This section looks for an effective electron mass of 0.390 mₑ, within 0.030 mₑ, among 15 crystals of three elements. We compute the effective electron mass of each candidate separately, with PBEsol in VASP.

For each candidate, the minimum direct gap is known from earlier work. The table collects these results.

```
candidate         minimum direct gap (eV)
Ba2AuP (Heusler)                      0.8
NaCu3O2 (R-3m)                        1.3
MgCd4Te5 (I-4m2)                      0.9
HfGeO3 (R3m)                          3.6
PbTiO3 (Amm2)                         2.3
HfSn5N8 (F-43m)                       0.8
Rb2SnCl6 (Fm-3m)                      2.5
Mg3Zn5Se8 (Pm)                        1.6
Ba4Sb2O (I4/mmm)                      0.5
Al4Sb3As (Amm2)                       0.4
CdPbS2 (P-4m2)                        1.3
Y3In2N5 (R-3m)                        1.0
Cs2TeBr6 (Fm-3m)                      2.2
Pb3Te2S (P-3m1)                       0.5
BaCa2S3 (P-3m1)                       2.4
```

In earlier results for crystals of three elements, the minimum direct gap and the effective electron mass mostly rise together. A larger minimum direct gap thus points to a larger effective electron mass. This guides the choice. The search begins with PbTiO3, which gives an effective electron mass of 0.809 mₑ. The result is too high. We turn to a smaller minimum direct gap and choose Cs2TeBr6 (2.2 eV). It yields 0.390 mₑ. This is the crystal that was sought.